Searching crystals that contain lithium for a set band gap

We searched 8 crystals that contain lithium for a band gap of 0.52 eV within 0.10 eV, running PBE+D3(BJ) in VASP on one candidate at a time. The table below lists the mean nearest-neighbour distance of each candidate from earlier calculations.

| candidate | structure | mean nearest-neighbour distance (Å) |
|---|---|---|
| Li2AuGe | F-43m | 2.650 |
| Li2As3 | C2/m | 2.442 |
| LiMgBi | P4/nmm | 2.854 |
| LiGaBr4 | Cmmm | 2.547 |
| LiAg | CsCl type | 2.667 |
| LiH2N | P4_2/ncm | 1.291 |
| Li4H4SeSO10 | P1 | 1.468 |
| LiSbO2 | P4mm | 1.993 |

In earlier results for crystals that contain lithium, the band gap was mostly smaller when the mean nearest-neighbour distance was larger. The candidates were chosen with this in mind.

The band gap of LiMgBi, the first candidate, was 0.00 eV.

The result was below the target, so LiAg came next, at a smaller mean nearest-neighbour distance of 2.667 Å. It gave 0.00 eV.

Too low: the next choice was Li2As3, whose mean nearest-neighbour distance was smaller at 2.442 Å. The result was 0.51 eV.

This crystal was the one sought, which ended the search.